## Mg4CBr4 (I4/mmm): the pressure that gives a chosen lattice parameter a

Goal: the pressure at which the lattice parameter a of Mg4CBr4 (I4/mmm) reaches 4.6517 Å, within 0.0070 Å. Calculations use PBE in Quantum ESPRESSO. The choice is limited to 0, 1.5, 3 and 6 GPa. Runs at other settings are not possible.

Starting point: 3 GPa. Result: 4.7123 Å. The value so far is too high. It is known that pressure usually shortens the lattice parameters. So the next setting is 6 GPa. It gives 4.6496 Å. The value is within the tolerance. The target was 4.6517 Å. Runs made: two runs.